**Finding the share of I replaced by F that gives RbI (rock salt) a target lattice parameter a**

At which share of I replaced by F does the lattice parameter a of RbI (rock salt) reach 7.31 Å, within 0.08 Å? We answer this with PBEsol calculations in Quantum ESPRESSO. We can only run the calculation at the following settings: 0, 25, 50, 75 and 100 %.

The first run, at 25 %, gives 7.09 Å. Too low. With only one point we do not yet know which way to move, so we run at 75 % and get 6.38 Å. The linear estimate from the two latest results is about 10 %. The closest setting to that is 0 %, which gives 7.29 Å. This matches the target of 7.31 Å within the tolerance, so the search stops after three runs.